### Tuning the mean nearest-neighbour distance of ZrSnTe4 (single layer) by biaxial strain in its plane

The aim here is to find the biaxial strain in its plane at which the mean nearest-neighbour distance of ZrSnTe4 (single layer) reaches 2.921 Å, within 0.001 Å. The calculations use PBE in the unnamed code. Calculations were possible only at -0.8, 0, +0.8 and +1.6 %.

At 0 %, the first calculation gives 2.927 Å. The value so far is too high. Since stretching a crystal usually moves its atoms apart, the next setting should lie on the side that corrects this, so we try -0.8 %, which gives 2.921 Å. With this result inside the tolerance, we can stop the search.